At which biaxial strain in the (0001) plane does NbSi5C6 (P3m1) have a mean nearest-neighbour distance of 1.9114 Å? Tolerance 0.0010 Å. Runs use PBEsol in GPAW 26.7.0. Settings are limited to -1.6, -0.8, 0, +0.8 and +1.6 %. Other values cannot be run.

At -0.8 % the value is 1.8986 Å. 0 % is next, because stretching a crystal usually moves its atoms apart and the value so far is too low. It gives 1.9081 Å. Step helped, but too small. Continued to +0.8 %. Value: 1.9149 Å. 0 % and +0.8 % are neighbours, and the target of 1.9114 Å falls between their results. Neither is close enough. The search ends without a match. Best is 0 %, at 1.9081 Å. Linear interpolation gives about +0.39 % for the target.

Table of runs, in order:

| strain (%) | mean nearest-neighbour distance (Å) |
|---|---|
| -0.8 | 1.8986 |
| 0 | 1.9081 |
| 0.8 | 1.9149 |